Targeting a given effective hole mass within crystals that contain gallium

To find a crystal with an effective hole mass of 0.67 mₑ within 0.02 mₑ among 17 crystals that contain gallium, candidates are calculated one after another with PBEsol in the unnamed plane-wave code.

Earlier calculations give the minimum direct gap of each candidate, listed in the table below.

```
candidate            minimum direct gap (eV)
Ga3AlN4 (Pm)                           2.359
Al2GaB2N5 (R3m)                        3.515
Ga7BP8 (Pm)                            0.918
AlGa5As2P4 (Cm)                        1.291
AlGa2N3 (I-4m2)                        2.384
Ga5As4P (Imm2)                         0.657
AlGa2In3P6 (P31m)                      0.961
AlGaCu2SeS3 (P1)                       1.032
YSc8Ga2InN12 (C2/m)                    0.440
Ga6PN5 (P31m)                          1.302
AlGa4As5 (R3m)                         0.591
Al2GaN3 (P6_3mc)                       3.142
GaInAsP (Pmm2)                         0.263
Al2GaB3N6 (P3m1)                       3.580
AlGaIn4P6 (Cm)                         0.963
ZnAlGaSe4 (I-4)                        1.893
AlGaInP3 (Cm)                          1.586
```

The choice is guided by earlier results for crystals that contain gallium: in these, a larger minimum direct gap mostly comes with a larger effective hole mass.

1. The search opens with ZnAlGaSe4, at 0.33 mₑ.
2. With the result below the target, the search moves to a larger minimum direct gap and takes Al2GaB2N5 (3.515 eV), which gives 0.68 mₑ.

This crystal meets the target of 0.67 mₑ, so the search ends after two runs.